The aim was to find the pressure at which the effective electron mass of ZnCO3 (R-3c) reached 0.694 mₑ, within 0.005 mₑ. Calculations with PBEsol in VASP were used to answer this. The workflow allowed runs at 0, 5, 10, 15 and 20 GPa and at no other settings.

Starting at 0 GPa, the calculated value was 0.672 mₑ.

A value that was too low came from the first run, which had used the setting at the end of the range. The search therefore continued with 5 GPa on the only side left, and this run gave 0.693 mₑ.

This was within the tolerance of the target, and the search ended after two runs.